## Screening crystals of space group I4mm for a target formation energy

Aim: a crystal among 13 crystals of space group I4mm with a formation energy of -0.4220 eV/atom, within 0.0900 eV/atom. Method: PBE in CP2K, one candidate at a time.

Earlier calculations give the following mean nearest-neighbour distance for the candidates.

```
candidate   mean nearest-neighbour distance (Å)
VMoO5                                      1.82
YBiTeO2                                    2.52
RuWO5                                      1.85
HfMoO5                                     1.87
Hf2Nb2MoN5                                 2.20
HfTaNbC3                                   2.24
ZrMoS5                                     2.30
PtMoGe                                     2.77
Sr3HfVO7                                   2.14
VMo2Si5Ge                                  2.60
Hf2TiNb2N5                                 2.18
VWO5                                       1.83
SrTi2PbO6                                  2.04
```

Earlier results for crystals of space group I4mm show that those with a larger mean nearest-neighbour distance mostly have a higher formation energy. I use this to guide the choice of the next candidate.

1. For the first candidate, PtMoGe, the result is -0.0439 eV/atom.
2. The value is above the target. I move to VMo2Si5Ge, whose mean nearest-neighbour distance is smaller (2.60 Å), and obtain -0.3791 eV/atom.

At -0.3791 eV/atom, VMo2Si5Ge meets the target of -0.4220 eV/atom. I needed two runs.